## Finding the strain along [001] under uniaxial stress that gives Sr2NiWO6 (I4/m) a chosen volume per atom

At which strain along [001] under uniaxial stress does the volume per atom of Sr2NiWO6 (I4/m) reach 12.36 Å³, within 0.01 Å³? Calculations with r2SCAN in VASP answer this. Calculations are available only at -2, -1, 0, +1 and +2 %.

Starting at 0 %, the value is 12.28 Å³. +2 % comes next and gives 12.36 Å³. It was chosen because the value so far is too low and stretching a crystal usually gives it more volume. The result is within the tolerance, and no further run is needed.